The question is at which shear strain between [001] and [100] the maximum zone-centre phonon frequency without LO shift of NiMo (Pmma) reaches 279.0 cm⁻¹, within 1.0 cm⁻¹. I answered it with calculations using PBEsol in the unnamed code. Keep in mind that calculations could only be done for 0, +2.25, +4.5 and +6.75 %.

I began at 0 % and got 257.9 cm⁻¹. With the first run at the end of the range already too low, the search could only move one way. Running +2.25 % gave 261.9 cm⁻¹. That moved the right way but not far enough, so the next run is at +4.5 %, further on. It gives 269.7 cm⁻¹. Drawing a straight line through the last two points puts the target near +7.2 %. At +6.75 %, the closest setting available, the result is 278.5 cm⁻¹. With that, the target is met within tolerance and no further runs are needed.